We look for the strain along [11-20] under uniaxial stress that brings the volume per atom of W4TeS7 (P3m1) to 17.46 Å³, to within 0.04 Å³, calculating with GFN1-xTB in tblite. Calculations were possible only at -3, -1.5, 0, +1.5 and +3 %.

Our first run is at -3 %, and it comes out at 16.87 Å³.

The value so far is too low. Since stretching a crystal usually gives it more volume, the next setting should lie on the side that corrects this, so we try -1.5 %, which gives 17.07 Å³.

Going by a straight line through the last two runs, the target lies at about +1.4 %. So the next run is at +1.5 %, the nearest possible setting, which gives 17.44 Å³.

The result is within the tolerance, so the search is complete after three runs in total.